# The density of crystals of space group Pnma and the search for a match

Which of 10 crystals of space group Pnma has a density of 4.57 g/cm³, within 0.10 g/cm³? We calculate the density for one candidate at a time, with MACE-MPA-0 in MACE 0.3.16.

One property is known from the start: the mean atomic mass. The table lists it for every candidate.

| candidate | mean atomic mass (u) |
|---|---|
| ZnTeO4 | 42.83 |
| CeSi | 84.10 |
| TiNiSi | 44.88 |
| AgTe | 117.73 |
| HfPdSi | 104.33 |
| BaCeO3 | 65.09 |
| MnO2 | 28.98 |
| NaTaO3 | 50.39 |
| ScAlAs2 | 55.45 |
| VGe2 | 65.40 |

Earlier results for crystals of space group Pnma show a pattern. Those with a higher mean atomic mass mostly have a higher density. This guides the choice of the next candidate.

1. AgTe comes first. It gives 7.09 g/cm³.
2. That is too high. So the next crystal should have a lower mean atomic mass. We pick CeSi, with 84.10 u. It gives 6.06 g/cm³.
3. A straight line through the last two results puts the target at a mean atomic mass of about 35.45 u. Of the crystals left, MnO2 comes closest, at 28.98 u. It gives 4.49 g/cm³.

This is the crystal the search was looking for.